# Determination of the share of Sr replaced by Ca that sets the mean nearest-neighbour distance of SrO (rock salt)

To find the share of Sr replaced by Ca giving SrO (rock salt) a mean nearest-neighbour distance of 2.40 Å (tolerance 0.01 Å), a series of PBEsol calculations was run in the unnamed code. Runs are limited to 0, 25, 50, 75 and 100 %.

The search starts at 75 %, with a result of 2.44 Å. The value is too high, and the direction of change is not yet known, so a second run is made at 25 %, giving 2.52 Å. A straight line through the last two points meets the target at about 100 %, so the next run is at 100 %, the nearest available setting. It gives 2.38 Å. The target of 2.40 Å falls between the results for 75 % and 100 %, which are neighbouring settings, but neither result is within the tolerance. No available setting meets the target. The nearest result is 2.38 Å, from 100 %. A straight line between the two results gives 2.40 Å at about 92 %.

For reference, the runs are tabulated below in the order in which they were carried out.

```
share replaced (%)  mean nearest-neighbour distance (Å)
75                                                 2.44
25                                                 2.52
100                                                2.38
```